### Tuning the minimum direct gap of GeSbSe (Pnna) by biaxial strain in the (001) plane

Target: minimum direct gap of GeSbSe (Pnna) equal to 0.84 eV, tolerance 0.02 eV. Variable: biaxial strain in the (001) plane. Method: PBE+D3(BJ). Program: GPAW. Runs are available only at the following settings: -1.5, -0.75, 0, +0.75 and +1.5 %.

First run: setting -0.75 %, result 0.92 eV. This is above the target. One run does not show in which direction to move, so a second run is made at +0.75 %. It gives 0.77 eV. A straight line through the two most recent results crosses the target at approximately +0.05 %. Calculated at 0 %: 0.85 eV. This is within the tolerance, and the search ends.